Tuning the volume per atom of AlWS4 (Cmmm) by varying the share of S replaced by Se

Runs with HSE06 in the unnamed plane-wave code were used to locate the share of S replaced by Se at which the volume per atom of AlWS4 (Cmmm) equals 21.77 Å³ to within 0.20 Å³. Runs are restricted to the following settings: 0, 25, 50, 75 and 100 %.

A first calculation at 25 % returns 19.75 Å³.
That is too low, and one run does not show which way to go, so the second run is at 0 %. It gives 18.91 Å³.
Linearly, the last two runs point to about 85 %. The nearest setting is 75 %, and the calculation there gives 21.75 Å³.
The value is acceptably close to 21.77 Å³, so no further runs are needed.